Finding the biaxial strain in its plane that gives As2Se3 (single layer) a chosen band gap

This search looks for the biaxial strain in its plane that gives As2Se3 (single layer) a band gap of 0.842 eV, to within 0.010 eV. Each run is an r2SCAN calculation in VASP. Runs can be made at -1.2, 0, +1.2 and +2.4 % only.

The first run is made at +2.4 %. The result is 0.629 eV. A result that is too low at an extreme setting leaves settings on one side only. The search therefore continued with +1.2 %. This run gave 0.720 eV.

The last two runs define a straight line. It meets the target at about -0.4 %. The next run is at 0 %, the nearest setting. The result is 0.809 eV. The step went in the right direction but fell short. At -1.2 %, further along, the value is 0.837 eV. This is within the tolerance, and the search ended.